Among 12 crystals of two elements, which one reaches a shear modulus of 127 GPa, within 5 GPa? Calculations with TPSS in VASP go through them one at a time.

Earlier calculations already give the volume per atom of each candidate:

```
candidate    structure  volume per atom (Å³)
NaCl         rock salt                  22.9
MgO          rock salt                   9.5
AlSb       zinc blende                  29.9
MgO           P6_3/mmc                  11.2
KI           rock salt                  47.3
WO3          ReO3 type                  14.1
SnTe         rock salt                  32.6
MgAg3       Cu3Au type                  17.5
AlP        zinc blende                  20.7
InP        zinc blende                  26.3
AlSb          wurtzite                  29.9
NaBr         rock salt                  27.1
```

The choice is guided by a trend seen earlier for crystals of two elements: those with a larger volume per atom tend to have a lower shear modulus. For the first candidate, AlSb (zinc blende), the calculated shear modulus is 30 GPa. Below target. Next is MgO (rock salt), chosen for its smaller volume per atom (9.5 Å³), and it gives 126 GPa. This is the crystal we were looking for, found after two runs.